We have 9 crystals that contain copper and want one with a longitudinal speed of sound of 5.548 km/s, give or take 0.100 km/s. The longitudinal speed of sound is obtained from PBEsol calculations in VASP, for one candidate after another. We already have the mean atomic mass for all candidates. These values are listed here.

| candidate | structure | mean atomic mass (u) |
|---|---|---|
| Ti3Co4Cu | R-3m | 55 |
| HfInCu2 | Heusler | 105 |
| BaSrCu4O4 | I-4m2 | 54 |
| NiCu2 | Immm | 62 |
| InCuAu2 | P4/mmm | 143 |
| CuAg2SeC3S2N3 | Cm | 42 |
| CuPN2 | I-42d | 31 |
| CuIr3 | P-6m2 | 160 |
| BeCu | CsCl type | 36 |

The choice is guided by what earlier results show for crystals that contain copper, namely that a higher mean atomic mass mostly comes with a lower longitudinal speed of sound.

The first candidate is Ti3Co4Cu, with a longitudinal speed of sound of 5.773 km/s.

The result lies above the target. We therefore move to NiCu2, with a higher mean atomic mass of 62 u, and obtain 5.486 km/s.

The search is therefore over: this crystal meets the requirement.